**Pressure required for a target minimum direct gap in LaSc2SbO6 (R32)**

This section determines the pressure for which LaSc2SbO6 (R32) has a minimum direct gap of 1.05 eV, with a tolerance of 0.01 eV. The calculations were done with VASP at the PBEsol level. Only the settings 0, 4, 8, 12 and 16 GPa can be run.

Run 1 at 16 GPa gives 0.98 eV. Starting from an end setting gave a result that is too low. The search therefore proceeds in the one direction left open, to 12 GPa, where the result is 1.01 eV. A linear estimate from the last two points puts the target near 6.7 GPa. The run at 8 GPa, the closest available setting, gives 1.05 eV. The deviation from the target is within the tolerance, which ends the search.